Crystals that contain titanium: selection of a candidate by mean nearest-neighbour distance

Calculations with PBE, performed in the unnamed plane-wave code for one candidate at a time, are used to find which of 14 crystals that contain titanium has a mean nearest-neighbour distance of 1.70 Å to within 0.04 Å. The following table gives the known mean atomic mass for every candidate.

\begin{tabular}{lrr}
\hline
candidate & structure & mean atomic mass (u) \\
\hline
TiMn2Mo & Heusler & 63.42 \\
TiVW2O8 & Immm & 49.54 \\
TiVO4 & Pc & 27.13 \\
Ca3TiBi2C & P-6m2 & 85.44 \\
TiMo2N3 & P6\_3/mmc & 46.96 \\
SrZrTi2O6 & R32 & 37.06 \\
Ti3GeO8 & P2/m & 28.69 \\
TiMoN2 & P-3m1 & 42.96 \\
TiAl & P4/nmm & 37.42 \\
TiPtSi & half-Heusler & 90.34 \\
TiSiO4 & P4\_122 & 23.32 \\
TiSiN2O & P2\_1 & 23.99 \\
TiCoGe & P-62m & 59.81 \\
Ti4CrFe2Cu & R3m & 52.34 \\
\hline
\end{tabular}

For crystals that contain titanium, earlier results indicate that the mean nearest-neighbour distance is mostly larger where the mean atomic mass is higher. This trend is used to choose the next candidate.

For Ca3TiBi2C, the first candidate, the mean nearest-neighbour distance comes out as 2.76 Å.

The value is above the target. A lower mean atomic mass is therefore sought, and TiVO4 (27.13 u) is calculated next, giving 1.85 Å.

As the result exceeds the target, the next candidate should have a lower mean atomic mass. TiSiO4, at 23.32 u, is chosen and yields 1.69 Å.

TiSiO4 meets the target with 1.69 Å, after three runs.